The aim is to find, among 10 crystals of space group P3m1, a crystal whose minimum direct gap is within 0.09 eV of 1.75 eV. Each candidate is calculated in turn with SCAN in GPAW.

Each candidate's mean atomic mass, already known, is listed in the table.

```json
[
  {"candidate": "SiGe15", "mean atomic mass (u)": 70},
  {"candidate": "ScInN2", "mean atomic mass (u)": 47},
  {"candidate": "AlGa2AsP2", "mean atomic mass (u)": 51},
  {"candidate": "Al2SbAs", "mean atomic mass (u)": 63},
  {"candidate": "ScCuS2", "mean atomic mass (u)": 43},
  {"candidate": "GaBN2", "mean atomic mass (u)": 27},
  {"candidate": "Zn2TeSe", "mean atomic mass (u)": 84},
  {"candidate": "Al3AsP2", "mean atomic mass (u)": 36},
  {"candidate": "Al2AsP", "mean atomic mass (u)": 40},
  {"candidate": "SiSn", "mean atomic mass (u)": 73}
]
```

Earlier results for crystals of space group P3m1 show that those with a higher mean atomic mass mostly have a smaller minimum direct gap, which guides the choice.

1. For the first candidate, Al2AsP, the minimum direct gap is 2.44 eV.
2. Since the result is too high, we turn to a higher mean atomic mass and take ScInN2 (47 u). It gives 1.75 eV.

This is the crystal sought, and the search ends.